Which of the 11 crystals that contain gallium has a band gap of 1.65 eV? A result within 0.07 eV is accepted, and the band gap is obtained for each candidate separately from r2SCAN calculations in GPAW 26.7.0. Before the values were computed, the structures were relaxed with PBE.

The search is guided by the mean atomic mass, which is known for each candidate and given in the table below.

| candidate | structure | mean atomic mass (u) |
|---|---|---|
| Sc2AlGaIn2N6 | Cm | 41.69 |
| Hf2Ga | I4/mcm | 142.23 |
| Ga3InBiSb2P | Cm | 100.93 |
| GaInAsP | P3m1 | 72.61 |
| Ga10SbAsP8 | Pm | 57.09 |
| Ga2In2SbN3 | Amm2 | 66.61 |
| GaIn2As2N | P3m1 | 77.20 |
| Al3Ga3As2P4 | Pmm2 | 46.99 |
| GaInAsN | P3m1 | 68.37 |
| GaInBi2O6 | P-6m2 | 69.85 |
| Ga5InSb3P3 | Cm | 76.80 |

Earlier results for crystals that contain gallium show a tendency for a higher mean atomic mass to go with a smaller band gap, and this tendency guides the search. The first candidate chosen is GaInAsP. Its band gap is calculated as 0.16 eV. This is too low, so a crystal with a lower mean atomic mass is taken next: Sc2AlGaIn2N6, whose mean atomic mass is 41.69 u. It gives 2.10 eV. If the last two results are joined by a straight line, the target corresponds to a mean atomic mass of roughly 48.86 u. Among those not yet calculated, Al3Ga3As2P4 (46.99 u) is nearest, and the result is 1.70 eV. Since the target of 1.65 eV is met within the tolerance, this crystal is taken as the answer.